The question here is at which biaxial strain in the (010) plane the volume per atom of Sr2SnS4 (Ama2) reaches 26.10 Å³, within 0.07 Å³. We answer it with calculations using PBEsol in SIESTA. Keep in mind that runs exist for -2.4, -1.2, 0, +1.2 and +2.4 % only.

The search begins with a run at 0 %. The result is 26.42 Å³.

We know that stretching a crystal usually gives it more volume. With the value too high, the next run uses -1.2 % and gives 26.06 Å³. Since this is within the tolerance, the search is complete.